Finding the biaxial strain in the (0001) plane that gives TiMoTe4 (P-3m1) the wanted density of states near the Fermi level

At which biaxial strain in the (0001) plane does the density of states near the Fermi level of TiMoTe4 (P-3m1) reach 0.445 states/eV per atom, within 0.006 states/eV per atom? We answer this with rev-vdW-DF2 calculations in Quantum ESPRESSO 7.5. The workflow accepts only -3, -2, -1 and 0 % as settings, so the answer has to come from this list.

We start at -2 % and get 0.486 states/eV per atom. The value is too high. With only one run we cannot tell the direction, so a second run at 0 % follows and gives 0.407 states/eV per atom. Fitting a straight line to the last two runs puts the target near -1.0 %. We take -1 %, the closest setting, which yields 0.442 states/eV per atom. The result falls within the tolerance, and we stop after three runs.